**Which of the crystals of space group Pmm2 meets the mean nearest-neighbour distance target**

Among 12 crystals of space group Pmm2, one with a mean nearest-neighbour distance of 2.61 Å, within 0.04 Å, is sought. Each candidate gets its own rev-vdW-DF2 calculation in Quantum ESPRESSO.

Known mean atomic mass of each candidate:

<table>
<tr><th>candidate</th><th>mean atomic mass (u)</th></tr>
<tr><td>AlB3As2N2</td><td>29.66</td></tr>
<tr><td>SiPb2C</td><td>113.62</td></tr>
<tr><td>Pb4Se3S</td><td>137.22</td></tr>
<tr><td>GaB3As2N2</td><td>35.00</td></tr>
<tr><td>WMo3Te8</td><td>124.37</td></tr>
<tr><td>NbReWMoS8</td><td>67.95</td></tr>
<tr><td>Al3B5P8</td><td>23.92</td></tr>
<tr><td>InB3As2N2</td><td>40.64</td></tr>
<tr><td>Al3B5As8</td><td>45.90</td></tr>
<tr><td>Ta3MoTe2Se6</td><td>113.99</td></tr>
<tr><td>W3MoTe2Se6</td><td>114.71</td></tr>
<tr><td>NbReW2Se8</td><td>106.55</td></tr>
</table>

For crystals of space group Pmm2, earlier calculations found a larger mean nearest-neighbour distance mostly where the mean atomic mass is higher. The next candidate is picked on that basis.

Al3B5As8 is calculated first and gives 2.04 Å. To raise the result, the next crystal has a higher mean atomic mass: SiPb2C, at 113.62 u. Its calculation gives 2.24 Å. Since the value is too low, Pb4Se3S is tried next for its higher mean atomic mass of 137.22 u. It gives 3.02 Å. Following a straight line through the last two results, a mean atomic mass of about 124.81 u should fit. WMo3Te8, with 124.37 u, is the nearest remaining and gives 2.74 Å. A straight line through the last two results puts the target at a mean atomic mass of about 118.40 u. Of those left, W3MoTe2Se6 comes nearest (114.71 u) and gives 2.58 Å. This is the crystal sought, and the search ends.